# Screening crystals that contain germanium by minimum direct gap

Target: minimum direct gap of 3.477 eV, tolerance 0.100 eV, among 10 crystals that contain germanium. Minimum direct gap is computed per candidate, using r2SCAN in VASP. Volume per atom of the candidates, from earlier calculations:

\begin{tabular}{lrr}
\hline
candidate & structure & volume per atom (Å³) \\
\hline
SiGeSn2O8 & C2 & 15.81 \\
Si3Ge & Pmc2\_1 & 20.68 \\
La2SiGeO7 & Cm & 15.25 \\
MgGeN2 & R-3m & 9.40 \\
Hf4NiPt3Ge4 & R3m & 18.50 \\
HfGeO3 & R3m & 13.92 \\
KGeAsO & R3m & 32.59 \\
ZrGe2SnO6 & Pm & 13.77 \\
Si2Ge4SnPb & I-4 & 25.18 \\
GeSiC2 & P6\_3mc & 11.19 \\
\hline
\end{tabular}

Earlier results on crystals that contain germanium show a trend: where volume per atom is larger, minimum direct gap is mostly smaller. Candidates are chosen with this in mind.

The first crystal calculated is Si3Ge, with a minimum direct gap of 0.613 eV.

Result too low. Next candidate MgGeN2, volume per atom 9.40 Å³, smaller than before. Result 3.490 eV.

The result is close enough to 3.477 eV, so this crystal is the one. Search finished.